Among 8 crystals that contain magnesium, one was sought with a maximum zone-centre phonon frequency without LO shift of 443.4 cm⁻¹, within 20.0 cm⁻¹. The PBEsol calculations, run in VASP, took one candidate at a time.

The mean nearest-neighbour distance of the candidates had been calculated before, and the values appear in the table below.

```
candidate           mean nearest-neighbour distance (Å)
MgGa2O4 (spinel)                                   1.98
Li2MgSb (P6_3/mmc)                                 2.76
MgZn2Ag (Heusler)                                  2.74
Mg2AlAgSe4 (I-42m)                                 2.47
NaMgF3 (Cmcm)                                      2.05
MgSiSeC (R3m)                                      2.01
MgHfAl2O6 (P4/mmm)                                 1.95
CaMgSi2O6 (R-3)                                    1.86
```

Among crystals that contain magnesium, a larger mean nearest-neighbour distance had mostly gone together with a lower maximum zone-centre phonon frequency without LO shift in earlier results. The search made use of this.

The first candidate was MgZn2Ag, with a maximum zone-centre phonon frequency without LO shift of 247.0 cm⁻¹. Too low, and the search moved to a smaller mean nearest-neighbour distance, choosing Mg2AlAgSe4 (2.47 Å), which gave 350.3 cm⁻¹. The result fell short, so a crystal with a smaller mean nearest-neighbour distance came next. NaMgF3, at 2.05 Å, gave 490.1 cm⁻¹. That was where the search stopped. Both the earlier results and the guiding rule pointed to a mean nearest-neighbour distance between 2.05 Å and 2.47 Å, but none of the remaining candidates sat in that window. NaMgF3 had come closest, at 490.1 cm⁻¹.